# Target shear modulus: a search over crystals of space group R3m that contain oxygen

We search 12 crystals of space group R3m that contain oxygen for a shear modulus of 38 GPa, within 2 GPa. Each candidate is calculated in turn with SevenNet-0 in SevenNet. The table below lists the formation energy of each candidate from earlier calculations.

```
candidate  formation energy (eV/atom)
BaZrO2                          -2.38
Zn4CdO5                         -1.35
MgAl2O4                         -2.97
In2Cd3O6                        -1.27
Sc2Cd3O6                        -2.11
ZrHfSn2O6                       -2.52
BaCaPt3O8                       -1.29
SmYO2F2                         -3.84
AlInO3                          -2.30
BaZrO2F2                        -3.35
GeSnCO                           0.01
CuSbSO                          -0.50
```

For crystals of space group R3m that contain oxygen, a higher formation energy mostly goes with a lower shear modulus. The choice of candidate follows this.

The search begins with Sc2Cd3O6. The calculated shear modulus is 27 GPa. The value is below the target, so we pick a lower formation energy. ZrHfSn2O6 has -2.52 eV/atom and gives 38 GPa. This is the crystal sought. The search ends after two runs.